We search for the pressure that gives Ge4Se3S (Pm) a band gap of 0.70 eV within 0.03 eV. The band gap is calculated with r2SCAN in GPAW 26.7.0. The crystal structures had been relaxed beforehand with a different method, rev-vdW-DF2. Only the settings 0, 2, 4 and 6 GPa are available for calculation.

Run 1 is at 0 GPa and gives 0.96 eV.

At the starting setting, which lies at one end of the range, the value came out too high. All remaining candidates lie on one side of this setting. Of these, 2 GPa was run next. Its result is 0.71 eV. The deviation from 0.70 eV is within the tolerance. In total, the search took two runs.